### Search for a target formation energy among crystals of space group R3

To find which of 11 crystals of space group R3 has a formation energy of −2.008 eV/atom within 0.070 eV/atom, candidates are calculated singly with PBE in VASP.

Earlier calculations provide the mean nearest-neighbour distance of all candidates. They are listed here.

```
candidate	mean nearest-neighbour distance (Å)
NiIr3Si4	2.434
TiAg2WO6	1.976
ScFe3O6	1.948
Ni2CuTeO6	2.002
Zr3Ge3N8	1.906
FeCo3Si3Ge	2.322
Ta3Nb3HgSn	2.721
NbAgWO6	1.930
Ga7Sb3AsP3	2.461
KNiP3O9	1.659
LaSc2GaO6	2.069
```

The choice among crystals of space group R3 is guided by earlier results. Within crystals of space group R3, a larger mean nearest-neighbour distance mostly comes with a higher formation energy. The search starts with FeCo3Si3Ge, which gives −0.456 eV/atom. The result exceeds the target. Zr3Ge3N8, whose mean nearest-neighbour distance is smaller at 1.906 Å, follows and gives −0.604 eV/atom. This is too high, so a crystal with a smaller mean nearest-neighbour distance is next: KNiP3O9, at 1.659 Å. It gives −2.031 eV/atom. The crystal matches the target of −2.008 eV/atom. The search ends after three runs.